Which of 12 crystals of the NiAs type has a longitudinal speed of sound of 5.2 km/s, to within 0.1 km/s? We calculate the longitudinal speed of sound for one candidate at a time, using PET-OMat-S in UPET.

The table below lists, for each candidate, the mean nearest-neighbour distance obtained in earlier calculations.

| candidate | mean nearest-neighbour distance (Å) |
|---|---|
| AuSi | 2.649 |
| ScSe | 2.762 |
| PtSn | 2.763 |
| CoCu | 2.491 |
| PdPb | 2.860 |
| NiS | 2.375 |
| PtBi | 2.852 |
| NiTe | 2.657 |
| MoP | 2.463 |
| ScTe | 2.962 |
| ZrTe | 2.936 |
| ScS | 2.633 |

For crystals of the NiAs type, earlier results indicate that mean nearest-neighbour distance and longitudinal speed of sound mostly run against each other. A larger mean nearest-neighbour distance tends to mean a smaller value of longitudinal speed of sound, and we let this steer the search. The first candidate is ScTe, and its longitudinal speed of sound comes out as 4.4 km/s. That falls short, so we pick a candidate with a smaller mean nearest-neighbour distance, namely PtBi (2.852 Å), which yields 3.2 km/s. Contrary to our rule of thumb, PtBi takes us further from the target. Clearly the mean nearest-neighbour distance does not decide everything, and the search goes on. We are below the target and therefore move to a smaller mean nearest-neighbour distance. For ScS, at 2.633 Å, we find 6.6 km/s. If the last two results are joined by a straight line, the target falls at a mean nearest-neighbour distance of about 2.723 Å. The remaining candidate closest to this is ScSe, with 2.762 Å, and we find 5.3 km/s. We have therefore found the crystal we were looking for, after four runs in total.